**Searching crystals that contain zinc for a given longitudinal speed of sound**

Goal: a longitudinal speed of sound of 9.19 km/s, with a tolerance of 0.20 km/s. Candidates: 13 crystals that contain zinc. Method: r2SCAN+rVV10 in the unnamed plane-wave code, one crystal per run. Candidates and their mean nearest-neighbour distance, from earlier calculations:

```
candidate        structure  mean nearest-neighbour distance (Å)
Zn2TeSe               P3m1                                2.494
Zn3Hg3TeSe3S2         P31m                                2.458
MgZnSn2O6               R3                                2.028
ZnO            zinc blende                                1.965
ZnO               P4_2/mnm                                1.932
ZrZnF6               Fm-3m                                2.008
MgZnCd2O4             Amm2                                2.009
ZnHgSeS               P3m1                                2.410
ZnO               wurtzite                                1.964
MgZnGe2O6               R3                                1.891
MgZnCd2S2O2           Amm2                                2.114
MgHf2ZnO6               R3                                2.028
ZnBe3O4              I-42m                                1.690
```

For crystals that contain zinc, a larger mean nearest-neighbour distance has mostly come with a lower longitudinal speed of sound in earlier results, and the choice uses this.

1. A first run on MgHf2ZnO6 returns a longitudinal speed of sound of 5.76 km/s.
2. The last result is below the target, so the search moves to a smaller mean nearest-neighbour distance. ZnBe3O4, with 1.690 Å, gives 9.32 km/s.

Done in two runs: this crystal is the one that was looked for.